**Search over biaxial strain in the (0001) plane for a target in-plane stress of Li2Mn3NiO8 (R-3m)**

For Li2Mn3NiO8 (R-3m), the biaxial strain in the (0001) plane is varied until the in-plane stress comes to 1.279 GPa within 0.200 GPa. Method: SevenNet-l3i5+D3(BJ), program: SevenNet. No settings other than -1, -0.5, +0.5 and +1 % can be run.

Starting at −0.5 %, a value of −1.207 GPa is found. The value so far is too low. Since more stretching needs more tensile stress, the next setting was taken on the side this indicates: +1 %, which gave 2.294 GPa. The last two runs, joined by a straight line, put the target near +0.57 %. At +0.5 %, the nearest available setting, 1.173 GPa is obtained. This is within the tolerance, and the search ends.